Using MACE-MPA-0+D3(BJ) in MACE, we go through 11 films that contain indium one by one, looking for a surface energy of 0.61 J/m² within 0.03 J/m². We already have the mean nearest-neighbour distance for all candidates from earlier calculations. Here they are:

```
candidate         crystal structure    film  mean nearest-neighbour distance (Å)
Ga3In2As5(010)                   Cm   8.2 Å                               2.4927
Ba3In2O6(101)                I4/mmm  12.4 Å                               2.2663
Y2Sc2InN5(110)                 I4mm   4.7 Å                               2.1958
GaInS3(11-20)                   R3c  12.7 Å                               2.3065
InSb(110)               zinc blende   9.4 Å                               2.8200
YScInN3(11-20)                 P3m1   5.0 Å                               2.1597
In4AsP3(11-20)                  R3m   6.3 Å                               2.5402
In5Sb2As3(11-20)                R3m   6.6 Å                               2.6669
InAs(110)               zinc blende  10.9 Å                               2.6325
In2SeS(100)                  Pmn2_1   6.0 Å                               2.5299
In2O3(100)                     Pbcn  16.0 Å                               2.1333
```

In earlier results for films that contain indium, the ones whose mean nearest-neighbour distance is larger mostly have a surface energy that is lower, so the mean nearest-neighbour distance is a useful guide here.

We start with In2O3(100), which gives a surface energy of 1.41 J/m². The result is too high, so the next mean nearest-neighbour distance should be larger. In2SeS(100) has 2.5299 Å. It gives 0.71 J/m². From a straight line through the last two results, the target lies at a mean nearest-neighbour distance of about 2.5866 Å. The best match left is InAs(110), with 2.6325 Å, and it gives 0.68 J/m². Being too high, this points towards a larger mean nearest-neighbour distance. The candidate In5Sb2As3(11-20), with a mean nearest-neighbour distance of 2.6669 Å, gives 0.61 J/m². So this is the one, and no further candidates need checking.